**Search over strain along [100] under uniaxial stress for a target volume per atom of LiMnRhO4 (Imma)**

For LiMnRhO4 (Imma), the strain along [100] under uniaxial stress was sought at which the volume per atom equalled 10.727 Å³ to within 0.010 Å³. The volume per atom was calculated with PET-OMat-S using UPET. Runs were possible only at the following settings: -2, -1, 0, +1 and +2 %.

Starting at +2 %, the calculation gave a value of 10.782 Å³.

The current value was too high, and because stretching a crystal usually gives it more volume, the search turned to the side this implied. At +1 % the result was 10.731 Å³.

This met the target of 10.727 Å³ within the tolerance, and no further runs were made.